### WMoSeS3 (Cm): setting the strain normal to the plane by biaxial strain in the (100) plane

Goal: find the biaxial strain in the (100) plane at which WMoSeS3 (Cm) has a strain normal to the plane of -1.79 % within 0.20 %, using PET-OMat-S+D3(BJ) calculations in UPET 0.3.1. Runs are possible only at -3, -1.5, +1.5 and +3 %.

First run: -3 %, giving 1.64 %. So far the result is too high. Because a crystal that is stretched in a plane usually gets thinner across it, the search turns to -1.5 %. The run there gives 0.83 %. Following a straight line through the last two runs leads to about +3.4 %. At +3 %, nearest to that, the result is -1.77 %. The target of -1.79 % is met within the tolerance, and the search is complete after three runs.